This workflow searches for the biaxial strain in the (001) plane that brings the density of CsAgF3 (I4/mcm) to 5.63 g/cm³ (tolerance 0.01 g/cm³). Each run is a PBEsol calculation in Quantum ESPRESSO 7.5. No intermediate settings are available, as runs are limited to 0, +0.8, +1.6 and +2.4 %.

Starting at 0 % gives a value of 5.75 g/cm³. Because stretching a crystal usually lowers its density and the current value is too high, the workflow selects +0.8 % as the next setting. It returns 5.69 g/cm³.

The last two runs, joined by a straight line, point to about +1.60 %. Running at the nearest available setting, +1.6 %, gives 5.63 g/cm³. That is within the tolerance of the target value, and no further runs are needed.